Target: volume per atom of 15.002 Å³ for NbPd3 (I4/mmm), within 0.030 Å³. Setting to vary: biaxial strain in the (100) plane. Calculations with r2SCAN in VASP. We can compute at -2.4, -1.2, 0, +1.2 and +2.4 % and at no other settings.

First calculation at 0 % gives 15.303 Å³. Value too high at this point. Stretching a crystal usually gives it more volume, so we try -2.4 % next. The run gives 15.016 Å³. Close enough to 15.002 Å³. Search done after two runs.